## Tuning the volume per atom of WMo (Ama2) through the strain along [010] under uniaxial stress

Here is our question. At which strain along [010] under uniaxial stress does the volume per atom of WMo (Ama2) reach 16.63 Å³, within 0.01 Å³? We answer it with EAM calculations in LAMMPS. Keep in mind that only a few settings are available. They are -1.2, 0, +1.2 and +2.4 %.

We begin at 0 %. The first run gives 16.56 Å³. The current value is too low. Here the physics helps, since stretching a crystal usually gives it more volume. The next setting is therefore +1.2 %. It gives 16.63 Å³. The result is close enough to the target of 16.63 Å³. We can stop the search now.